The aim is to find which of 13 crystals of space group C2/m has a transverse speed of sound of 1.706 km/s, within 0.080 km/s. The transverse speed of sound is calculated for one candidate at a time, with PET-OMAD-S in UPET 0.3.1.

The mean atomic mass of each candidate is already known and listed below.

| candidate | mean atomic mass (u) |
|---|---|
| BaSr3Li4P4 | 46 |
| Ta3Nb4N7 | 72 |
| Na2LiY3S6 | 43 |
| YSc2AlN4 | 33 |
| GeSn2Se4 | 89 |
| AlGa2Cu3O6 | 38 |
| YScIn2N4 | 52 |
| AgAuPt2 | 174 |
| In2Cu3RhO6 | 52 |
| La2Al2Au6SiSn | 138 |
| Na2LiRh3O6 | 38 |
| Ca6AsP2I3 | 63 |
| SnPb5Se2S4 | 120 |

Within crystals of space group C2/m, earlier results show a trend. Those whose mean atomic mass is higher mostly have a transverse speed of sound that is lower. This trend guides which candidate is taken next. YScIn2N4 is calculated first. The result is 3.618 km/s. Since the result is too high, La2Al2Au6SiSn is chosen next for its higher mean atomic mass of 138 u. It yields 1.713 km/s. The result meets the target of 1.706 km/s within the tolerance. This crystal is the one sought, and the search ends after two runs.